The target is a density of 4.23 g/cm³ for Li2ZrO3 (C2/c). A deviation of up to 0.01 g/cm³ is acceptable. We change the biaxial strain in the (001) plane and calculate with rigid-ion Morse in LAMMPS. Only the following settings can be chosen for a run: -1, -0.5, 0, +0.5 and +1 %.

At 0 %, the first calculation yields 4.20 g/cm³.

The current value is too low. Here the physics helps, since stretching a crystal usually lowers its density. The next setting is therefore -1 %. It gives 4.26 g/cm³.

Draw a straight line through the last two runs. It reaches the target at about -0.50 %. The nearest available setting is -0.5 %, which gives 4.23 g/cm³.

That is what we wanted. The target of 4.23 g/cm³ is reached within the tolerance, and the search ends after three runs.